### Finding the pressure that sets the density of SnPb4Se2S3 (I4/mmm)

At which pressure does the density of SnPb4Se2S3 (I4/mmm) reach 7.518 g/cm³, within 0.020 g/cm³? We answer this with r2SCAN calculations in VASP 6.6.1. Calculations exist for 0, 1, 2 and 4 GPa and for no other settings.

Starting at 0 GPa yields 7.268 g/cm³. Because pressure raises the density, a result that is too low calls for a move toward 2 GPa. That run gives 7.519 g/cm³. This is within the tolerance, so the search ends. An interpolation between runs puts exactly 7.518 g/cm³ at about 1.99 GPa.